At which biaxial strain in the (0001) plane does the density of NiAs (NiAs type) reach 8.222 g/cm³, within 0.010 g/cm³? Calculations with PBEsol in VASP 6.6.1 answer this. No setting other than -3, -2, -1 and 0 % can be run.

At 0 %, the starting value is 7.983 g/cm³. With the value too low and given that stretching a crystal usually lowers its density, the search continues at -1 %: 8.065 g/cm³.

A straight line through the last two runs reaches the target near -2.9 %. The nearest available setting, -3 %, gives 8.217 g/cm³. This lies close enough to the target of 8.222 g/cm³, and the search is complete after three runs.